# Matching a wanted minimum optical phonon frequency within a set of crystals of two elements

Among 12 crystals of two elements, we look for one with a minimum optical phonon frequency of 190 cm⁻¹, to within 9 cm⁻¹. Calculations use optPBE-vdW in VASP, one candidate per run. For each candidate, the volume per atom from earlier calculations is listed here.

```
candidate         volume per atom (Å³)
Al3Ni2 (P-3m1)                   13.97
AlS (P6_3/mmc)                   22.55
Al3Cu2 (P-3m1)                   15.15
MoSe2 (R3m)                      21.66
BN (wurtzite)                     6.02
SnS2 (Fd-3m)                     24.38
FeNi (P4/mmm)                    11.39
SnSe2 (R3m)                      26.05
Al3Pd2 (P-3m1)                   16.37
TaS2 (R3m)                       20.35
NiSi2 (fluorite)                 13.69
Al3Ru2 (P-3m1)                   15.72
```

For crystals of two elements, earlier results show that the minimum optical phonon frequency is mostly lower where the volume per atom is larger. We let this guide the search. The calculation for NiSi2, our first candidate, gives a minimum optical phonon frequency of 285 cm⁻¹. The value is above the target. A larger volume per atom is therefore sought, and Al3Pd2 (16.37 Å³) is calculated next, giving 132 cm⁻¹. From the last two results, a linear estimate places the target at a volume per atom of about 15.35 Å³. Among the candidates left, Al3Cu2 with 15.15 Å³ is nearest. It gives 107 cm⁻¹. The result for Al3Cu2 moved away from the target, against the rule of thumb, so the volume per atom is not all that counts. The search goes on. Because the result is too low, Al3Ni2 is calculated next. Its volume per atom of 13.97 Å³ is smaller, and it yields 188 cm⁻¹. The result is close enough to 190 cm⁻¹, so we have found the crystal we were after.